### Reaching a target lattice parameter a in AlMoB (Cmcm) by adjusting the pressure

This section asks what pressure brings the lattice parameter a of AlMoB (Cmcm) to 3.1481 Å. A tolerance of 0.0030 Å applies, and the calculations use PBEsol in GPAW. Calculations are available only at 0, 5, 10 and 15 GPa.

Starting at 0 GPa, the calculation returns 3.1892 Å.

Because pressure usually shortens the lattice parameters, the search can respond to a value that is too high in a definite way. It continues with 10 GPa. That run gives 3.1461 Å.

The target of 3.1481 Å is thus met within the tolerance. The search ends after two runs.

Between the runs, the value would equal 3.1481 Å at roughly 9.54 GPa.